### Screening crystals that contain magnesium for a target band gap

Our goal is a crystal with a band gap of 4.3 eV, within 0.1 eV, among 11 crystals that contain magnesium. With G0W0@PBE in ABINIT 10.8.3, we calculate one candidate at a time until we find one. The crystal structures used here had been relaxed beforehand with PBEsol.

To guide the choice, the table below lists the mean atomic mass of each candidate, which is already known.

```
candidate,mean atomic mass (u)
MgZnO2 (P4/mmm),30.42
MgS (rock salt),28.18
MgSe (NiAs type),51.64
MgCdSeS (P3m1),61.94
MgTiO3 (R3m),24.03
MgZn2O3 (P3m1),33.84
MgO (zinc blende),20.15
BaMg2Bi2 (P-3m1),120.78
Mg3SeS2 (P-6m2),36.00
MgCd2Te2Se (P3m1),97.22
Mg3As2 (P-3m1),44.55
```

Among crystals that contain magnesium, earlier results show that the band gap is mostly smaller when the mean atomic mass is higher, which gives us a sensible order in which to test the candidates.

As a first candidate we take Mg3SeS2, which gives 3.1 eV. That falls short of the target, so we move to MgO, which has a lower mean atomic mass of 20.15 u. The calculation gives 5.8 eV. From the last two results, a linear estimate gives a mean atomic mass of roughly 28.96 u. Among the candidates left, MgS is nearest with 28.18 u. The result is 4.3 eV. This matches the target of 4.3 eV, so the search stops after three runs.